The aim was to find the biaxial strain in the (111) plane at which the in-plane stress of Fe5Co3 (Im-3m) reached −4.1 GPa, within 0.9 GPa. Calculations with CHGNet 0.3.0 in the chgnet package were used. Runs were possible only at -3, -1.5, +1.5 and +3 %.

At +3 %, the first run gave 8.1 GPa. The last value came out too high. As more stretching needs more tensile stress, the appropriate side was clear, and −1.5 % produced −4.3 GPa. That met the target of −4.1 GPa within the tolerance, which closed the search.